### A hunt through films with (11-20) faces for a given ionisation energy

Can one of 12 films with (11-20) faces reach an ionisation energy of 4.660 eV? A match within 0.080 eV counts. We test candidates one after another with PBE, run in GPAW.

The band gap of every candidate is already known from earlier calculations. Here they are.

```
candidate,crystal structure,film,band gap (eV)
ZnGeO3(11-20),R-3,5.0 Å,1.9
SiC(11-20),wurtzite,"9.3 Å, H-capped",2.9
Al3InP4(11-20),P3m1,7.9 Å,1.9
CdTe(11-20),wurtzite,9.3 Å,1.6
Li3As(11-20),P6/mmm,6.8 Å,0.7
CuSi2P3(11-20),P3m1,3.7 Å,0.9
Li2ICl(11-20),R-3m,6.0 Å,3.5
CaAl2Si2(11-20),–,"8 Å, Ca at the surface",0.4
Cd3TeSeS(11-20),P3m1,4.4 Å,2.0
CdHgS2(11-20),R3m,8.4 Å,1.2
InCuO2(11-20),P6_3/mmc,8.4 Å,0.2
K4ZnP2(11-20),R-3m,8.5 Å,0.3
```

The choice follows a trend seen in earlier results for films with (11-20) faces. In these crystals, the ionisation energy mostly rises with the band gap. A larger band gap usually means a higher ionisation energy.

The search begins with Li2ICl(11-20). The calculation gives 5.769 eV.

The result is above the target. We turn to a crystal with a smaller band gap: SiC(11-20), at 2.9 eV. Its result is 5.077 eV.

Too high. Cd3TeSeS(11-20) has a smaller band gap, namely 2.0 eV, so it comes next. It gives 5.715 eV.

This goes the wrong way. Cd3TeSeS(11-20) did not follow the trend, which shows that the band gap alone does not decide. We continue. To bring the value down, we need a smaller band gap. CdHgS2(11-20) has 1.2 eV and gives 5.832 eV.

Against expectation, CdHgS2(11-20) moved the value away from the target. The band gap is only part of the story. We keep looking. To bring the value down, we need a smaller band gap. InCuO2(11-20) has 0.2 eV and gives 4.609 eV.

The result is within the tolerance of the target value. This crystal is the answer.